## Biaxial strain in the (0001) plane needed for a chosen band gap in Si13Ge (R3m)

We look for the biaxial strain in the (0001) plane at which Si13Ge (R3m) has a band gap of 0.38 eV, within 0.01 eV. The runs use PBEsol in VASP 6.6.1. The search is limited to 0, +1.2, +2.4 and +3.6 %. Runs at other settings are not possible.

First run: 0 %, giving 0.42 eV.

After a first run at the end of the range that came out too high, only one direction is left. +2.4 % gives 0.29 eV.

A linear estimate from the last two runs points to about +0.7 %. We run the nearest setting, +1.2 %, and get 0.38 eV.

That is close enough to 0.38 eV. The search stops after three runs.

The following table gives every run in sequence.

```
strain (%)  band gap (eV)
0                    0.42
2.4                  0.29
1.2                  0.38
```